### Minimum direct gap across crystals of three elements

Among 9 crystals of three elements, I searched for one with a minimum direct gap of 2.39 eV, within 0.04 eV. The calculations used PW91 in GPAW 26.7.0, one candidate per run. I took structures that had already been relaxed with PBEsol. The mean atomic mass is already known for each candidate. Here it is:

```
candidate                  mean atomic mass (u)
Al5InAs6 (Cm)                             58.27
SnPbO3 (P4mm)                             74.78
TaVO5 (I4mm)                              44.56
Li2CuBr3 (P-3m1)                          52.86
Al2CdS4 (I-4)                             42.09
MgSnO2 (P2_1/m)                           43.75
PbTiO3 (P4mm)                             60.61
SrSnO3 (cubic perovskite)                 50.87
AlGa2N3 (Imm2)                            34.74
```

Among crystals of three elements, a higher mean atomic mass mostly goes with a smaller minimum direct gap. That is what earlier results show. It guided my choice here.

The first candidate is TaVO5. Its minimum direct gap comes out as 0.17 eV. That is too low. So the next candidate has a lower mean atomic mass: AlGa2N3, at 34.74 u. It gives 2.59 eV. The value is too high. Next came Al2CdS4, with a higher mean atomic mass of 42.09 u. That gives 2.99 eV. Al2CdS4 took the result further from the target. That shows the mean atomic mass is only a rough guide. Because the last result exceeds the target, MgSnO2 is taken next for its higher mean atomic mass of 43.75 u. Its result is 2.40 eV. That matches the target of 2.39 eV. The search ends with this crystal, after four runs.